We search among 10 crystals of space group P3m1 for one with a density of 5.31 g/cm³. A difference of 0.10 g/cm³ is allowed. Each candidate is calculated in turn with LDA in CP2K.

The table gives the known mean atomic mass of each candidate.

| candidate | mean atomic mass (u) |
|---|---|
| Cd6SeS5 | 76 |
| MoSiC2 | 37 |
| AlGaSbAs | 73 |
| Si3C | 24 |
| Al4InBN6 | 26 |
| Si3Ge2C | 40 |
| GaInGe2Te5 | 108 |
| TiSnTeS3 | 65 |
| Zn2TeSe | 84 |
| Si5Ge | 36 |

We choose the next candidate with a rule from earlier results. For crystals of space group P3m1, the density is mostly higher when the mean atomic mass is higher.

Our first choice is TiSnTeS3. The calculated density is 4.95 g/cm³. Too low. We need a higher mean atomic mass, so we take Cd6SeS5 (76 u). It gives 5.07 g/cm³. The straight line through the last two results reaches the target at a mean atomic mass of about 98 u, and GaInGe2Te5 (108 u) is closest among those left. It gives 6.66 g/cm³. Linear estimate puts the mean atomic mass at about 81 u, so Zn2TeSe (84 u) is next. It gives 5.70 g/cm³. The search is over, and it found nothing. By the results and the search rule, the mean atomic mass of the wanted crystal should be between 76 u and 84 u. No untried candidate has a value there. The best result was that of Cd6SeS5, which gave 5.07 g/cm³.